Our task is to find the pressure at which SnTeO4 (Cmmm) has a lattice parameter c of 3.341 Å, within 0.002 Å. We shall do this by running PBE+D3(BJ) calculations in CP2K. We are limited to a fixed set of settings here, namely 0, 5, 10 and 15 GPa, so no other values can be chosen.

We begin at 0 GPa, which gives 3.376 Å. So far the value is too high. Since pressure usually shortens the lattice parameters, the next setting to try is 5 GPa, which gives 3.357 Å.

If we draw a straight line through the last two results, it meets the target at roughly 9.2 GPa. We therefore run at 10 GPa, the closest available setting, and get 3.341 Å. The result is close enough to the target value of 3.341 Å, so no further runs are needed.